The Fermi velocity of TiN (rock salt) depends on the biaxial strain in the (111) plane. Target: 6.947 ×10⁵ m/s, tolerance 0.020 ×10⁵ m/s. Each run is a PBEsol calculation in VASP. Results can be obtained only for 0, +0.8, +1.6 and +2.4 %.

We begin at 0 % and get 7.284 ×10⁵ m/s. Too high on the first run, which used an end setting. The remaining settings all lie on one side. Next: +1.6 %. Result: 7.058 ×10⁵ m/s. A linear estimate puts the target near +2.39 %. The run at +2.4 %, the nearest available, gives 6.947 ×10⁵ m/s. This is within the tolerance. The search ends after three runs.

All runs are listed below in the order they were made.

\begin{tabular}{lr}
\hline
strain (\%) & mean Fermi velocity (×10⁵ m/s) \\
\hline
0 & 7.284 \\
1.6 & 7.058 \\
2.4 & 6.947 \\
\hline
\end{tabular}